We sought to identify which of 13 crystals of space group P-4m2 that contain phosphorus has an elastic constant C44 of 55.7 GPa, to within 2.0 GPa, by calculating the elastic constant C44 of one candidate at a time with MACE-MPA-0 in MACE. Values of volume per atom for each candidate, taken from earlier calculations, are listed below.

| candidate | volume per atom (Å³) |
|---|---|
| Al3CuP2Te2 | 24.2 |
| In4SbAsP2 | 29.6 |
| InBP2 | 18.0 |
| Ga3CuP2Se2 | 21.8 |
| Al3BP2N2 | 13.1 |
| AlBP2 | 15.8 |
| Al2AsP | 21.9 |
| Al3CuP2S2 | 19.9 |
| GaInP2 | 23.7 |
| Al3CuP2Se2 | 21.5 |
| Al2PN | 14.8 |
| Al2Ga2Sb3P | 27.4 |
| AlInSbP | 27.7 |

In previous work on crystals of space group P-4m2 that contain phosphorus, crystals with a larger volume per atom were found for the most part to have a lower elastic constant C44. This observation informed the order in which candidates were examined.

The search started with Al3BP2N2, yielding 94.6 GPa.

Since the value was too high, GaInP2 was calculated next, its volume per atom of 23.7 Å³ being larger. The result was 45.6 GPa.

Joining the last two results by a straight line gives a volume per atom of approximately 21.5 Å³ for the target. The candidate nearest to this, Al3CuP2Se2 (21.5 Å³), returned 42.0 GPa.

The result for Al3CuP2Se2 moved away from the target, contrary to the rule of thumb, which indicates that the volume per atom is not the only factor. The search was nevertheless continued. Since the value was too low, InBP2 was calculated next, its volume per atom of 18.0 Å³ being smaller. The result was 20.1 GPa.

Against expectation, InBP2 took the value further from the target. The volume per atom therefore does not determine the outcome on its own, and the search proceeded. To raise the value, a candidate with a smaller volume per atom was selected. Al2PN, with 14.8 Å³, gave 79.8 GPa.

A straight line through the last two results places the target at a volume per atom of about 16.1 Å³. Of the remaining candidates, AlBP2 (15.8 Å³) comes closest, and it gave 56.0 GPa.

This crystal thus satisfies the target of 55.7 GPa and concludes the search.